A target defect formation energy among zinc vacancies in crystals that contain sulfur

The task is to pick, from 13 zinc vacancies in crystals that contain sulfur, one with a defect formation energy of 3.78 eV, allowing 0.07 eV either way. The defect formation energy of each candidate is calculated with SevenNet-l3i5 in SevenNet, one at a time.

The table below lists the maximum shift of a host atom for each candidate, taken from earlier calculations.

| candidate | crystal structure | defect | max. shift of a host atom (Å) |
|---|---|---|---|
| ZnHgSeS | R3m | Zn vacancy, cell of 27 atoms | 0.243 |
| MgZn2S3 | P3m1 | Zn vacancy (site 2 of 2), cell of 23 atoms | 0.107 |
| Zn4TeSeS2 | Pm | Zn vacancy (site 2 of 4), cell of 31 atoms | 0.325 |
| Zn3Cd2Te2S3 | R3m | Zn vacancy (site 2 of 3), cell of 29 atoms | 0.314 |
| Zn3Cd2SeS4 | R3m | Zn vacancy (next to 4 S), cell of 39 atoms | 0.130 |
| Zn6SeS5 | P3m1 | Zn vacancy (site 5 of 6), cell of 35 atoms | 0.285 |
| Zn5Se2S3 | R3m | Zn vacancy (site 4 of 5), cell of 29 atoms | 0.150 |
| Zn2Cd3SeS4 | R3m | Zn vacancy (next to 3 S and 1 Se), cell of 29 atoms | 0.226 |
| Zn3TeSeS | P3m1 | Zn vacancy (next to 3 S and 1 Se), cell of 23 atoms | 0.147 |
| ZnS | P6_3mc | Zn vacancy (site 2 of 2), cell of 31 atoms | 0.124 |
| Cu2ZnSnS4 | I-4 | Zn vacancy, cell of 31 atoms | 0.139 |
| Zn2SeS | P3m1 | Zn vacancy (next to 3 S and 1 Se), +3% biaxial strain in the (0001) plane, cell of 35 atoms | 0.142 |
| Zn2Cd3S5 | Cm | Zn vacancy (site 2 of 2), cell of 29 atoms | 0.126 |

Our choice was guided by earlier results for zinc vacancies in crystals that contain sulfur, which show that those with a larger maximum shift of a host atom mostly have a lower defect formation energy.

Our first choice is the Zn vacancy in Zn6SeS5, with a calculated defect formation energy of 3.12 eV.

We need to bring the value up, so the next crystal should have a smaller maximum shift of a host atom. We pick the Zn vacancy in ZnHgSeS (0.243 Å) and get 1.99 eV.

The result for the Zn vacancy in ZnHgSeS does not fit the rule of thumb, since it lies further from the target than before. More than the maximum shift of a host atom must play a part, so we keep searching. Since we are below the target, we look for a smaller maximum shift of a host atom. For the Zn vacancy in MgZn2S3 it is 0.107 Å, and the result is 4.30 eV.

If the result changes linearly with the maximum shift of a host atom through the last two points, the target lies at about 0.138 Å. We therefore take the Zn vacancy in Cu2ZnSnS4, whose maximum shift of a host atom of 0.139 Å is the closest left, and get 2.08 eV.

The last two results define a straight line, which meets the target at a maximum shift of a host atom of about 0.114 Å. Of the remaining candidates, the Zn vacancy in ZnS with 0.124 Å is nearest to this, and it gives 3.77 eV.

This is the crystal we were looking for, so the search ends here after five runs.